# The strain along [111] under uniaxial stress required for a set transverse strain in BN (zinc blende)

We seek the strain along [111] under uniaxial stress at which BN (zinc blende) has a transverse strain of 0.25 %, to within 0.02 %. The transverse strain is calculated with LDA using CP2K. Consider only -3, -1.5, +1.5 and +3 %, since runs at any other setting are not possible here.

The first run, at -1.5 %, gives 0.11 %. With the value too low, the next setting is chosen on the side indicated by the fact that a crystal that is stretched in one direction usually shrinks across it. This is -3 %, and the result is 0.24 %. The value is accepted. In total, two runs were made.